**Screening point defects in crystals that contain nitrogen for a target change in volume per atom**

The target is a change in volume per atom of 3.28 %, within 0.40 %, among 13 point defects in crystals that contain nitrogen. We evaluate the candidates singly with r2SCAN in GPAW 26.7.0. Previous calculations supply the distance to the site's neighbours for each candidate, listed here.

```
candidate,crystal structure,defect,mean distance to neighbours (Å)
HfGe5N8,I-4,"Al-doped, cell of 28 atoms",1.913
Nb3MoN4,P-6m2,25% C,2.179
Zr5HfN6,P-6m2,16.7% C,2.286
B2PN,P-4m2,25% Si,2.047
SiGeN2O,P2_1,25% As,2.337
In3AsPN,P3m1,16.7% Sn,2.604
ZrTi2N3,Immm,25% Mn,2.232
Ti2NbCN2,Imm2,25% P,2.423
ZrTiCN,R3m,25% Sn,2.261
ZrTi4N5,Immm,20% O,2.207
Hf2Ti2AlN3,P6_3/mmc,16.7% As,2.692
MgSnN2,R3m,"S-doped, cell of 28 atoms",2.418
MoN,P6_3mc,12.5% Sn,2.291
```

The choice follows a trend in earlier results for point defects in crystals that contain nitrogen: a larger distance to the site's neighbours usually comes with a larger change in volume per atom.

1. We begin with SiGeN2O with 25% As, which gives 4.40 %.
2. The result exceeds the target. We therefore pick Zr5HfN6 with 16.7% C, whose distance to the site's neighbours is smaller at 2.286 Å, and obtain 1.46 %.
3. A linear estimate from the last two results suggests a distance to the site's neighbours of about 2.318 Å. Among those left, MoN with 12.5% Sn is closest with 2.291 Å. Its result is 3.55 %.

The search therefore ends with this crystal after three runs.